One at a time, 10 crystals of space group C222_1 are calculated with PBEsol in GPAW 26.7.0 until one has a minimum direct gap of 3.26 eV, within 0.10 eV.

Earlier calculations give the volume per atom of each candidate, as listed below.

| candidate | volume per atom (Å³) |
|---|---|
| SiCO4 | 10.2 |
| K4ZnAs2 | 32.6 |
| GeO2 | 16.3 |
| Si3GeC2 | 13.3 |
| K4ZnBi2 | 39.6 |
| SnO2 | 22.4 |
| K4ZnSb2 | 37.7 |
| Na2ZnSiO4 | 12.8 |
| SnSiO4 | 16.1 |
| K4ZnP2 | 30.5 |

Earlier results for crystals of space group C222_1 show that those with a larger volume per atom mostly have a smaller minimum direct gap. This guides the choice here, though the rule is drawn from crystals of space group C222_1 only. The first candidate is SnSiO4, with a minimum direct gap of 3.02 eV. That is too low, so next comes a crystal with a smaller volume per atom: Na2ZnSiO4, at 12.8 Å³. It gives 3.33 eV. The crystal matches the target of 3.26 eV, so no further crystals need checking.